We ask at which biaxial strain in the (0001) plane the band gap of MgCd2Te3 (P3m1) reaches 0.90 eV within 0.01 eV, and answer this with PBEsol calculations in GPAW 26.7.0. We compute this quantity only at -1, 0, +1 and +2 %.

A first calculation at 0 % gives 1.07 eV. This is too high, and a single run does not show which way to go, so we add a second run at -1 %, which gives 1.08 eV. We reverse direction and run at +1 %, because the last step led away from the target, and obtain 1.01 eV. Since the step points in the right direction but is too small, the next run is at +2 %. It yields 0.90 eV. This result lies within the tolerance, and the search ends.